One at a time, candidates from 13 crystals with the rock-salt structure are calculated with PBE in GPAW until one shows a volume per atom of 14.3 Å³, within 0.8 Å³.

The following table gives the known mean atomic mass of every candidate.

\begin{tabular}{lr}
\hline
candidate & mean atomic mass (u) \\
\hline
RuSi & 65 \\
ScBi & 127 \\
SrTe & 108 \\
LuS & 104 \\
PdSi & 67 \\
CaO & 28 \\
PbSe & 143 \\
HfGe & 126 \\
TlCl & 120 \\
BeTe & 68 \\
CaS & 36 \\
NbC & 52 \\
TaP & 106 \\
\hline
\end{tabular}

Among crystals with the rock-salt structure, a higher mean atomic mass has mostly gone together with a larger volume per atom in earlier results, and the choice of candidates follows this trend.

The first candidate is PdSi, whose volume per atom comes out as 16.2 Å³. Too high a result calls for a lower mean atomic mass. The choice falls on RuSi, whose mean atomic mass is 65 u, and it gives 14.6 Å³. It is thus the crystal that was looked for.